Using PBE+D3(BJ) in GPAW, we calculate the minimum direct gap of WMoSe4 (P-6m2) at several values of the biaxial strain in the (0001) plane until it reaches 1.208 eV, within 0.020 eV. Here the available settings are 0, +1.2, +2.4 and +3.6 %, and results exist for no others.

We begin at +3.6 % and obtain 1.002 eV.

We started at one end of the available settings, and the value there is too low. Only the settings on the opposite side can help, so the next run uses +2.4 % and yields 1.097 eV.

On a straight line through the last two points, the target lies at about +1.0 %. The closest setting we can use is +1.2 %, and there the result is 1.204 eV.

This meets the target of 1.208 eV within the tolerance, which ends the search.

Each run mentioned above appears once in the table that follows, in the order it was done.

<table>
<tr><th>strain (%)</th><th>minimum direct gap (eV)</th></tr>
<tr><td>3.6</td><td>1.002</td></tr>
<tr><td>2.4</td><td>1.097</td></tr>
<tr><td>1.2</td><td>1.204</td></tr>
</table>